### Finding the shear strain ε_xy that gives TiPt3 (Cu3Au type) a chosen energy above the undeformed crystal

The aim is to find the shear strain ε_xy that gives TiPt3 (Cu3Au type) an energy above the undeformed crystal of 3.1 meV/atom, to within 0.5 meV/atom. Runs with PBEsol in the unnamed plane-wave code settle the question. Runs are available only at the following settings: +0.33, +0.67, +1, +1.33, +1.67 and +2 %.

The first calculation is done at +1.33 % and comes out at 5.0 meV/atom. The value so far is too high. Since the energy rises as the crystal is deformed further, the next setting to try is +0.67 %, and it gives 1.3 meV/atom. Since the target falls between the values at +0.67 % and +1.33 %, +1 % is tried next. The result is 2.8 meV/atom. That is within the tolerance, so the search ends here.